This page tracks a search among 10 crystals of three elements. The goal is a band gap of 1.8 eV, give or take 0.2 eV. Candidates are calculated one by one with PBEsol in GPAW 26.7.0. The crystal structures were relaxed beforehand with r2SCAN.

Each candidate comes with a known mean atomic mass, shown here.

| candidate | mean atomic mass (u) |
|---|---|
| ZnCd3O4 (Pm-3m) | 58 |
| AgReO4 (I4_1/a) | 60 |
| B2SbP (P-4m2) | 44 |
| Al2SiO5 (Pnma) | 20 |
| GePbC (P-3m1) | 97 |
| Na2GeS3 (Cmc2_1) | 36 |
| K2WO4 (C2/m) | 47 |
| ZnGeP2 (I-42d) | 50 |
| CsAuCl3 (I4/mmm) | 87 |
| ReWO6 (Cmmm) | 58 |

For crystals of three elements, earlier results link mean atomic mass and band gap. As the mean atomic mass rises, the band gap usually falls. The choice follows that link.

The search begins with GePbC, which gives 0.0 eV. The value falls short. CsAuCl3 has a lower mean atomic mass, namely 87 u. We calculate it and get 0.7 eV. Since the value is too low, we look for a lower mean atomic mass. AgReO4 has 60 u. It gives 1.9 eV. This crystal meets the target of 1.8 eV within the tolerance. We stop here, after three runs.